# Search over strain along [1-100] under uniaxial stress for a target transverse strain in YB2 (P6/mmm)

The aim here is to find the strain along [1-100] under uniaxial stress at which the transverse strain of YB2 (P6/mmm) reaches -0.113 % within 0.020 %, using LDA calculations in CP2K. Runs are available at -1.5, -0.75, +0.75 and +1.5 % and at no other settings, which means the setting in question can only be one of these.

At -1.5 %, the first value obtained is 0.208 %. It is known that a crystal that is stretched in one direction usually shrinks across it. With the current value too high, this pointed the search toward +0.75 %, and the run there gave -0.105 %. The result is within the tolerance of the target, which concludes the search.